At what pressure does SrZrAl2O6 (Imm2) reach a lattice parameter c of 5.238 Å, to within 0.004 Å? Calculations with PBE in VASP 6.6.1 can settle this. The choice is limited to 0, 1.5, 3 and 6 GPa, so any answer has to be one of those.

Starting at 0 GPa, the run gives 5.269 Å. The value so far is too high. Since pressure usually shortens the lattice parameters, the next setting to try is 1.5 GPa, and that gives 5.259 Å. Fitting a straight line to the last two runs suggests 4.7 GPa. The closest setting on offer is 6 GPa, and the result is 5.230 Å. Since 1.5 GPa and 6 GPa bracket the target, I tried 3 GPa, which lies between them. That gives 5.249 Å. No setting hits the target. The neighbouring settings 3 GPa and 6 GPa give results on either side of 5.238 Å, but neither is within the tolerance. The closer one is 6 GPa, with 5.230 Å. A straight line between the two results reaches 5.238 Å at about 4.7 GPa.